# Matching a target formation energy within a set of crystals that contain zinc

The 13 candidates are crystals that contain zinc, and the aim is a formation energy of −1.65 eV/atom within 0.07 eV/atom. Calculations use SevenNet-l3i5 in SevenNet 0.13.0, one candidate per run. Known mean nearest-neighbour distance of the candidates, from previous calculations:

| candidate | mean nearest-neighbour distance (Å) |
|---|---|
| Mg3Zn4CdO8 (Pm) | 2.003 |
| ZrZnP (P-62m) | 2.611 |
| Zn2TeS (Cm) | 2.461 |
| MgZn3O4 (R-3m) | 2.151 |
| Mg2ZnCdO4 (P4/mmm) | 2.226 |
| Zn3AgSbO6 (R-3c) | 1.982 |
| MgZn2O3 (C2) | 1.995 |
| CaZn2SnO4 (C2/m) | 2.194 |
| ZnCu2GeSe2S2 (Fmm2) | 2.337 |
| Zn4CdGeO6 (Cm) | 1.995 |
| MgZn2O3 (Cm) | 1.995 |
| LiZn2Tl (I4/mmm) | 2.872 |
| ZnGaCu2 (P4/mmm) | 2.629 |

Among crystals that contain zinc, a larger mean nearest-neighbour distance has mostly gone with a higher formation energy in earlier results. The choice is guided by this.

1. MgZn2O3 (C2) is calculated first. Its formation energy comes out as −1.83 eV/atom.
2. The value lies below the target. A larger mean nearest-neighbour distance is therefore sought, and Mg3Zn4CdO8, at 2.003 Å, gives −1.80 eV/atom.
3. Since the last value falls short of the target, a candidate with a larger mean nearest-neighbour distance is chosen. MgZn3O4 (2.151 Å) gives −1.65 eV/atom.

This crystal meets the target. The search was completed in three runs.